Here we search for the pressure at which the change in volume per atom of CuGe3Te4 (Cmmm) equals -6.416 % to within 0.400 %, using PBE in VASP 6.6.1. The workflow supports runs at 2, 4, 6 and 8 GPa and at no other settings.

We start at 6 GPa, which gives -8.728 %. That is too low, and one run does not tell us which way to go, so we try a second run at 2 GPa. It gives -3.409 %. Following a straight line through the last two runs, the target falls at about 4.3 GPa. So the next run is at 4 GPa, the nearest available setting, giving -6.274 %. That is within the tolerance, so the search stops here.